## Search among crystals of 5 elements for a wanted formation energy

The question was which of 10 crystals of 5 elements would give a formation energy of -2.89 eV/atom, with a tolerance of 0.10 eV/atom. Candidates were calculated one after the other with PBE in VASP 6.6.1.

We started from the volume per atom of the candidates, which earlier calculations had already provided, as given below.

```
candidate             volume per atom (Å³)
AlGaIn2AsP3 (Cm)                    24.131
Sn3Pb3TeSe2S3 (Cm)                  28.378
BaSrTiVO6 (Pmmm)                    12.316
Ti2WMoCN (Pmm2)                     12.681
Al2GaInCd2O8 (Pm)                   12.072
Zr4Hf4SiCN6 (P2/m)                  12.907
Na2BiSbSeS3 (Imm2)                  24.064
Mn6ZnHgCN (P4mm)                    12.272
TaWMo2As2P2 (Pmm2)                  15.775
Hf4Ti2SiGeO16 (Pmmm)                11.229
```

The choice of the next candidate followed earlier results for crystals of 5 elements, in which a larger volume per atom was mostly accompanied by a higher formation energy. The calculation for the first candidate, Na2BiSbSeS3, gave -0.66 eV/atom. Since the value was too high, the next candidate had a smaller volume per atom. This was Al2GaInCd2O8, with a volume per atom of 12.072 Å³, and it gave -1.89 eV/atom. Because the last result was too high, Hf4Ti2SiGeO16, with a smaller volume per atom of 11.229 Å³, was calculated next and gave -2.98 eV/atom. This was the crystal we had been looking for, and the search ended there.